Finding a crystal with a target gap between filled and empty levels among sulfur-doped crystals that contain tellurium

This section describes a search among 14 sulfur-doped crystals that contain tellurium for a gap between filled and empty levels of 1.1 eV, within a tolerance of 0.1 eV. Each candidate was calculated in turn with r2SCAN as implemented in VASP 6.6.1.

From earlier calculations, the change in volume per atom of each candidate is known. We list these values here.

```
candidate	crystal structure	defect	change in volume (%)
Zn4TeSe3	P-43m	S-doped, cell of 32 atoms	-2.5
Hg3Te2Se	I-4m2	S-doped, cell of 30 atoms	-0.8
MgTe	R3m	S-doped, cell of 24 atoms	-3.3
Cd2TeSe	R3m	S-doped, cell of 28 atoms	-0.9
CdTe	zinc blende	S-doped, cell of 32 atoms	-1.9
Mg2BeCd2Te5	R3m	S-doped, cell of 30 atoms	-2.6
PdTe2	Pa-3	S-doped, cell of 24 atoms	-1.6
MgCdTe2	P3m1	S-doped, cell of 36 atoms	-1.9
Hg4Te3Se	P-43m	S-doped, cell of 32 atoms	-0.7
Rb2Te	antifluorite	S-doped, cell of 24 atoms	-3.3
Mg2TeSe	Pmn2_1	S-doped, cell of 32 atoms	-2.5
Ga3CuAs2Te2	P-4m2	S-doped, cell of 32 atoms	0.5
Pb6Te5Se	P2/m	S-doped, cell of 24 atoms	-0.6
GeSn2Te2Se	P3m1	S-doped, cell of 24 atoms	-1.5
```

The choice is guided by earlier results for sulfur-doped crystals that contain tellurium: those with a larger change in volume per atom mostly have a smaller gap between filled and empty levels. Starting with S-doped MgTe, we obtain a gap between filled and empty levels of 2.8 eV. This is too high, so the next candidate should have a larger change in volume per atom. We chose S-doped GeSn2Te2Se, with a change in volume per atom of -1.5 %, which gives 0.3 eV. This is too low, so the next candidate should have a smaller change in volume per atom. We chose S-doped Zn4TeSe3, with a change in volume per atom of -2.5 %, which gives 1.7 eV. Too high a value calls for a larger change in volume per atom. The next candidate is S-doped CdTe, at -1.9 %, and it gives 1.1 eV. This crystal is the one we were looking for, and the search ends here.